Maximum zone-centre phonon frequency without LO shift of WN (WC type) against pressure, aiming for a target value

We want the pressure that brings the maximum zone-centre phonon frequency without LO shift of WN (WC type) to 443 cm⁻¹, give or take 2 cm⁻¹. Calculations with PET-MAD-S 1.6, run in UPET 0.3.1, are used to find it. Worth bearing in mind that runs are limited to 0, 4, 8 and 16 GPa.

First run at 8 GPa: 464 cm⁻¹. As the value is too high and a single run gives no direction, the next run is at 0 GPa. It comes out at 443 cm⁻¹. Inside the tolerance, so no further runs are needed. Two runs in all.